Which of the crystals that contain indium reaches a target volume per atom

We search among 9 crystals that contain indium for one with a volume per atom of 11.397 Å³ within 0.400 Å³, computing one candidate at a time with PBEsol in GPAW. The mean atomic mass is already known for every candidate. The table lists it:

| candidate | structure | mean atomic mass (u) |
|---|---|---|
| GaInAg2TeSe3 | P1 | 95.6 |
| AlIn3N4 | Pm-3m | 53.4 |
| In2PN | R3m | 68.7 |
| In3Ni2 | P-3m1 | 92.4 |
| InCuAsCl | R3m | 72.2 |
| InAuSb2 | P3m1 | 138.8 |
| In2SbP | P4/mmm | 95.6 |
| In3Ni2Au | Cmmm | 109.8 |
| AlInBi2 | Amm2 | 139.9 |

Among crystals that contain indium, a higher mean atomic mass mostly goes with a larger volume per atom, according to earlier results. We use this to pick the next candidate.

We start with AlInBi2. The calculation gives 27.121 Å³. To lower the result, we pick AlIn3N4, whose mean atomic mass is lower at 53.4 u. The calculation gives 11.647 Å³. The value meets the target of 11.397 Å³ within the tolerance, so this crystal is the one we want.